# Looking for the biaxial strain in the (001) plane that gives Mg3ZnO4 (Pm-3m) the wanted density

At which biaxial strain in the (001) plane does the density of Mg3ZnO4 (Pm-3m) come to 4.363 g/cm³, give or take 0.008 g/cm³? We answer this with PBE runs in VASP. The available settings are limited to -1, 0, +1 and +2 %, and the answer must be sought among these.

Starting point 0 %, result 4.306 g/cm³.
-1 % is the next setting to try, since the current value is too low and stretching a crystal usually lowers its density. It comes out at 4.358 g/cm³.
That matches 4.363 g/cm³ within the tolerance. Search finished.